Which of 12 crystals that contain zinc has a band gap of 0.4 eV, within 0.1 eV? I calculated the band gap for one candidate at a time, using mBJ in VASP 6.6.1. The geometries come from a prior relaxation with PBEsol.

The candidates and their known mean atomic masses are as follows.

```
candidate	structure	mean atomic mass (u)
ZnSnP2	I-42d	62
Zn2SeS	Cm	60
ZnCu2SiSe4	I-4	67
ZnTe	zinc blende	96
TiZnO3	R-3c	32
ZnHg4Te5	P1	151
Mg2ZnO3	Pmmm	27
ZnCdW2O8	P2	56
Zn3Hg3Te5Se	P31m	126
Mg3ZnF8	Immm	24
ZrTiZn2O6	R3	37
Mg3ZnSn2O8	R-3m	36
```

Among crystals that contain zinc, a higher mean atomic mass has mostly gone with a smaller band gap in earlier results. That guided the choice here.

1. For ZnCdW2O8, the first candidate, the result is 3.9 eV.
2. Too high. I moved to a higher mean atomic mass with Zn3Hg3Te5Se (126 u), which gives 0.9 eV.
3. A linear estimate through the last two results puts the mean atomic mass at about 138 u. The nearest remaining crystal, ZnHg4Te5 at 151 u, gives 0.4 eV.

So this crystal is the one that was wanted, and no further candidates need to be checked.